Search among 11 crystals of three elements for a density of 6.4 g/cm³, within 0.2 g/cm³. Each candidate is calculated separately with PET-OMAD-S, using UPET.

Known in advance for every candidate: the mean atomic mass.

<table>
<tr><th>candidate</th><th>structure</th><th>mean atomic mass (u)</th></tr>
<tr><td>Al3GaBi4</td><td>P-43m</td><td>123.3</td></tr>
<tr><td>B2PN</td><td>Pmc2_1</td><td>16.7</td></tr>
<tr><td>ZrHfC2</td><td>P4/nmm</td><td>73.4</td></tr>
<tr><td>TiNb3C4</td><td>Pm-3m</td><td>46.8</td></tr>
<tr><td>HfTi3C4</td><td>P-43m</td><td>46.3</td></tr>
<tr><td>Hf2AsC</td><td>R-3m</td><td>111.0</td></tr>
<tr><td>YNbO4</td><td>I4_1/a</td><td>41.0</td></tr>
<tr><td>La4Sb3P</td><td>Pm-3m</td><td>119.0</td></tr>
<tr><td>Si4Ge3Sn3</td><td>Imm2</td><td>68.6</td></tr>
<tr><td>Si6GeC7</td><td>R3m</td><td>23.2</td></tr>
<tr><td>InCu6Sn</td><td>P4/mmm</td><td>76.9</td></tr>
</table>

Within crystals of three elements, earlier results show that candidates with a higher mean atomic mass mostly have a higher density. The next candidate is chosen accordingly. La4Sb3P is calculated first and gives 6.1 g/cm³. The last result is too low, so the next candidate has a higher mean atomic mass: Al3GaBi4, with 123.3 u. It gives 6.4 g/cm³. The tolerance is met, and the search ends with this crystal.